Protocol: the biaxial strain in the (110) plane needed for a target maximum instantaneous d-shell moment of MnAlCo2 (Heusler)

At which biaxial strain in the (110) plane does the maximum instantaneous d-shell moment of MnAlCo2 (Heusler) come to 3.39 μB, within 0.01 μB? I settle this with PBEsol+DMFT calculations in w2dynamics 1.1.5 on the bands of Quantum ESPRESSO 7.5. For the structures, I used those obtained earlier by relaxation with PBEsol. The calculations assume a paramagnet at 600 K. The set of settings I can compute is fixed to -1.6, -0.8, 0, +0.8 and +1.6 %, and no other setting can be checked.

I begin with a run at +1.6 % and obtain 3.45 μB. I began at the extreme setting of the range. That result was above the target, which leaves only the settings on one side. With 0 % I get 3.42 μB. Drawing a straight line through the last two runs puts the target at roughly −1.60 %. I take −1.6 %, the nearest available, and get 3.37 μB. A straight line through the last two runs reaches the target at about −0.96 %. The nearest available setting is −0.8 %, which gives 3.39 μB. This is within the tolerance, so I stop here.

Below, the runs described in this protocol are given in the order in which I made them.

```
strain (%)  max. instantaneous moment of a d shell (μB)
1.6                                                3.45
0                                                  3.42
−1.6                                               3.37
−0.8                                               3.39
```